The aim here is to find the pressure at which Cd2Cu2N (P4/mmm) attains a volume per atom of 14.573 Å³, to within 0.060 Å³. The answer comes from calculations with r2SCAN, run in VASP. Within this study, a crystal can be computed at 0, 1.5, 3 and 6 GPa only.

At 0 GPa, the starting point, the calculation returns 15.705 Å³. It is well established that pressure lowers the volume per atom. As the current result was too high, the setting 1.5 GPa was the sensible next choice, and it returned 15.344 Å³.

The two latest results, joined by a straight line, suggest about 4.7 GPa. At 6 GPa, the closest available value, the calculation gives 14.596 Å³. This meets the target within the tolerance, and three runs were needed in all.